Screening crystals that contain strontium by formation energy

The aim is to find, among 14 crystals that contain strontium, a crystal whose formation energy is −3.1919 eV/atom within 0.1000 eV/atom. We calculate one candidate after another, using PBE in the unnamed plane-wave code.

The mean atomic mass of each candidate is already known and is listed below.

```
candidate            structure  mean atomic mass (u)
SrSn3Te4                 Pm-3m                   119
BaSr3                    Fm-3m                   100
SrMnF4                  I4/mcm                    36
Sr3AlN3                 P6_3/m                    47
BaSrHfTiO6               F-43m                    55
SrTi2SnO6                  R32                    40
SrSc4PbO8                 Amm2                    43
SrSn2PbO6               Pmn2_1                    63
Sr4TaAlO8                 C2/m                    49
SrRuO3        cubic perovskite                    47
SrCa3LiGaAs4                Cm                    58
SrCa3Hg2Sn2              P-4m2                   106
Sr2ZrPbO6               P4/mmm                    57
Sr2RuPbO6                 I4/m                    58
```

Previous results for crystals that contain strontium point to a simple trend, in which those with a higher mean atomic mass mostly also have a higher formation energy. The choice of candidates follows this trend.

Our first choice is SrRuO3. Its formation energy is −1.7497 eV/atom. The result is above the target, so we pick a crystal with a lower mean atomic mass. SrTi2SnO6, at 40 u, gives −2.6664 eV/atom. From the last two results, a straight line reaches the target at a mean atomic mass of about 36 u. We take SrMnF4 (36 u), the nearest remaining candidate, and get −3.1000 eV/atom. Its value matches the target of −3.1919 eV/atom within the tolerance, so this is the crystal the search was meant to find.